Calculations with SevenNet-l3i5+D3(BJ) in SevenNet are used to identify which of 13 crystals of three elements reaches a density of 8.182 g/cm³, within 0.300 g/cm³. The candidates are treated one at a time. As a guide, the following table gives the mean atomic mass of each crystal, already known.

| candidate | mean atomic mass (u) |
|---|---|
| AlNO4 (P3_221) | 17.5 |
| BiBrO (P4/nmm) | 101.6 |
| Sc5GaN6 (P2/m) | 31.5 |
| Hf2N2O (P-1) | 80.2 |
| SrSnO2 (P2_1/c) | 59.6 |
| CaTiO3 (cubic perovskite) | 27.2 |
| LiGaSe2 (I-42d) | 58.7 |
| In2AsP (P-4m2) | 83.9 |
| Si2GeO6 (C222) | 25.0 |
| GaAlN2 (P3m1) | 31.2 |
| HfSnS4 (P2/m) | 70.9 |
| In6WO12 (R-3) | 56.0 |
| HfPdSi (Pnma) | 104.3 |

For crystals of three elements, earlier work suggests a general tendency: where the mean atomic mass is higher, the density is mostly higher as well. The search makes use of this. The first calculation, for Si2GeO6, yields 2.826 g/cm³. With the value below the target, In2AsP is chosen for its higher mean atomic mass of 83.9 u. Its result is 5.150 g/cm³. The result falls short of the target, and the search turns to a higher mean atomic mass. The choice is HfPdSi, at 104.3 u, which yields 10.965 g/cm³. A linear estimate from the last two results gives a mean atomic mass of about 94.5 u. BiBrO is nearest among those left. Its mean atomic mass is 101.6 u, and it gives 8.171 g/cm³. This crystal fulfils the requirement, and no further candidates need to be examined.